Question: at which strain along [0001] under uniaxial stress does the density of states near the Fermi level of Pt (hcp) reach 1.708 states/eV per atom, within 0.009 states/eV per atom? Calculations with LDA (VWN) in FLEUR MaX-R8.1 answer it. The geometries used here were relaxed with PBEsol beforehand. Settings are limited to -1.5, -0.75, 0, +0.75 and +1.5 %.

A first run at −1.5 % yields 1.816 states/eV per atom. Because the first run already sits at the end of the available range and its result is too high, the search continues on the one remaining side with 0 %, which yields 1.714 states/eV per atom. This is within tolerance of the target, so the search ends.